### Setting the band gap of SrZrO3 (cubic perovskite) by varying the pressure

To find out at which pressure the band gap of SrZrO3 (cubic perovskite) equals 3.231 eV to within 0.004 eV, a series of PBEsol calculations was run in SIESTA. Only the settings 0, 2.5, 5 and 7.5 GPa were available for the runs.

The first run, at 0 GPa, gives 3.203 eV. A value below the target was obtained in the first run, which used a setting at one end of the range. The search is therefore continued on the one remaining side, with 2.5 GPa. The result is 3.231 eV. That is within the tolerance, so this run concluded the search.